Searching crystals that contain selenium for a wanted effective hole mass

Problem: which of 13 crystals that contain selenium has an effective hole mass of 0.27 mₑ, within 0.02 mₑ? The effective hole mass is calculated with GLLB-SC in GPAW 26.7.0, one candidate at a time. All structures come from an earlier relaxation with PBE, a different method. The band gap of each candidate is known from earlier calculations:

| candidate | structure | band gap (eV) |
|---|---|---|
| Zn5Te3Se2 | Cm | 1.53 |
| Zn3CdSe4 | Pmm2 | 1.76 |
| Zn5CdSe3S3 | P3m1 | 2.14 |
| Zn2Cd2Te3Se | Pmm2 | 1.21 |
| Mg5ZnSe6 | R3 | 4.23 |
| ZnCd5Se6 | R3 | 1.43 |
| Mg2Zn2SeS3 | Amm2 | 3.78 |
| Sb4Te5Se | Cm | 0.60 |
| AlInCu2Se4 | P-3m1 | 1.45 |
| HgSe | P3_221 | 2.01 |
| Zn5PbSe6 | P3m1 | 1.75 |
| Mg4Zn4Te5Se3 | Pm | 2.16 |
| ZnCd2TeSe2 | P3m1 | 1.14 |

For crystals that contain selenium, earlier results suggest that a larger band gap mostly comes with a larger effective hole mass. The candidates are picked with this in mind. The first candidate is AlInCu2Se4, with an effective hole mass of 0.62 mₑ. That is too high, so a crystal with a smaller band gap comes next: ZnCd2TeSe2, with a band gap of 1.14 eV. It gives 0.22 mₑ. The straight line through the last two points meets the target at a band gap near 1.18 eV. The candidate closest to this is Zn2Cd2Te3Se (1.21 eV): 0.20 mₑ. With Zn2Cd2Te3Se, the result moved away from the target, which the rule of thumb did not predict. Band gap is not everything, and the search continues. Since the value is too low, the search moves to a larger band gap. The choice is ZnCd5Se6 (1.43 eV), which gives 0.28 mₑ. That matches the target of 0.27 mₑ, and the search stops after four runs.